**Searching among crystals of space group P312 for a chosen maximum zone-centre phonon frequency without LO shift**

We look for a crystal with a maximum zone-centre phonon frequency without LO shift of 656.87 cm⁻¹, within 2.00 cm⁻¹, among 10 crystals of space group P312, calculating one candidate after another with r2SCAN in the unnamed plane-wave code. The candidates and their known values of mean atomic mass are these:

| candidate | mean atomic mass (u) |
|---|---|
| SrMnTeO6 | 41 |
| SrPtTeO6 | 56 |
| CaBiAsO6 | 47 |
| SrReTeO6 | 55 |
| SrBiAsO6 | 52 |
| SrMnSeO6 | 35 |
| SrMoTeO6 | 45 |
| BaBiAsO6 | 57 |
| SrBiSbO6 | 57 |
| Ti3GeO8 | 29 |

For crystals of space group P312, past results indicate that the mean atomic mass and the maximum zone-centre phonon frequency without LO shift tend to move in opposite directions. A higher mean atomic mass therefore points to a lower maximum zone-centre phonon frequency without LO shift, which informs the next choice.

1. The search opens with SrBiAsO6, and the result is 662.43 cm⁻¹.
2. That is too high, so the next candidate should have a higher mean atomic mass: SrReTeO6, with 55 u. It gives 708.34 cm⁻¹.
3. The result for SrReTeO6 moved away from the target, against the rule of thumb, so the mean atomic mass is not all that counts. The search goes on. To bring the value down, the next choice has a higher mean atomic mass: BaBiAsO6, at 57 u, giving 657.86 cm⁻¹.

This crystal is the one the search set out to find.